# Zr3MoN4 (Cmmm): volume per atom as controlled by strain along [010] under uniaxial stress

Target: a volume per atom of 11.383 Å³ ± 0.009 Å³ for Zr3MoN4 (Cmmm). The setting varied is strain along [010] under uniaxial stress, and each run is a PET-OMAD-S calculation in UPET. The available settings are limited to -0.75, 0, +0.75 and +1.5 %.

Starting at 0 %, the value obtained is 11.266 Å³.
It is known that stretching a crystal usually gives it more volume. As the value at this point was too low, +1.5 % was chosen next and returned 11.384 Å³.
The result at +1.5 %, 11.384 Å³, is within tolerance. In total, two runs were needed.
Between the runs, an interpolated estimate for exactly 11.383 Å³ is +1.487 %.